Matching a wanted density within crystals of space group Cmcm

We search 13 crystals of space group Cmcm for a density of 5.65 g/cm³, within 0.10 g/cm³, calculating one candidate after another with PET-OMat-S in UPET. The mean atomic mass of each candidate is already known and listed here.

```
candidate,mean atomic mass (u)
SrHfO3,62.82
CuS,47.80
MgAg2,80.02
Na2AuAs,79.47
ZrNi,74.96
NaFeF3,27.17
NdGa,106.98
ZrTi2N3,38.16
LaMnSi2,62.50
Na2NiAs2,50.90
MoB,53.38
CdSO4,34.74
WMoO6,46.97
```

In earlier results for crystals of space group Cmcm, the density was mostly higher where the mean atomic mass was higher. This tells us which candidate to try next.

We start with CuS: 4.68 g/cm³.

That is too low, so the next pick has a higher mean atomic mass: LaMnSi2, at 62.50 u. It gives 5.59 g/cm³.

That matches the target 5.65 g/cm³ within the tolerance, so this is the crystal we wanted.